Adjusting pressure to reach a target volume per atom in Ni3Cu (Cu3Au type)

The aim is to find the pressure at which the volume per atom of Ni3Cu (Cu3Au type) reaches 10.305 Å³, within 0.020 Å³, using PBEsol calculations in VASP. For now, the runs are limited to the settings 0, 2, 4, 6 and 8 GPa.

The search begins at 4 GPa, which gives 10.399 Å³. The value so far is too high. Because pressure lowers the volume per atom, the next run uses 8 GPa, which gives 10.226 Å³. A straight line through the last two runs reaches the target at about 6.2 GPa. The nearest available setting is 6 GPa, which gives 10.311 Å³. This lies within the tolerance, so the search ends here.